**Adjusting biaxial strain in the (001) plane to obtain a given minimum direct gap for ZrO2 (P4_2/nmc)**

For ZrO2 (P4_2/nmc), we seek the biaxial strain in the (001) plane that brings the minimum direct gap to 5.818 eV, allowing a deviation of 0.020 eV. The values come from VASP calculations with G0W0@PBEsol. The structures used here are those obtained from a preceding relaxation with PBE. Calculations are available at -3, -1.5, 0, +1.5 and +3 % and at no other settings.

At 0 %, the starting point, the result is 5.738 eV. With only one value, and that one below the target, the direction of the next step is not yet known. A run at +3 % is therefore added, giving 5.055 eV.

The value moved away from the target. A run at −3 %, on the other side, yields 5.982 eV. A straight line through the last two runs reaches the target at about −1.9 %. The nearest available setting is −1.5 %, which gives 5.862 eV. The neighbouring settings −1.5 % and 0 % bracket the target of 5.818 eV, yet neither result lies within the tolerance. The closer of the two is −1.5 %, with 5.862 eV. A straight line between the two results reaches the target at about −1.0 %.